We look for a minimum direct gap of 7.42 eV, within 0.20 eV, among 8 crystals of three elements. Each candidate is calculated in turn with WC in GPAW.

Each candidate's mean atomic mass is known beforehand:

```
candidate  structure  mean atomic mass (u)
PbTiO3          P4mm                 60.61
AgBO2          I-42d                 37.67
RbBrO3           R3m                 42.67
BAsO4            I-4                 24.95
InAlSb2        P-4m2                 96.33
BPO4             I-4                 17.63
BSbO4            I-4                 32.76
Ga3AsP2         P3m1                 57.67
```

For crystals of three elements, earlier results suggest that mean atomic mass and minimum direct gap move in opposite directions: a higher mean atomic mass usually means a smaller minimum direct gap. This is how the candidates are chosen.

We start with BAsO4. Its minimum direct gap comes out as 4.89 eV. That is below the target, so the next candidate has a lower mean atomic mass: BPO4, at 17.63 u. It gives 7.54 eV. That matches the target 7.42 eV within the tolerance, and the search ends after two runs.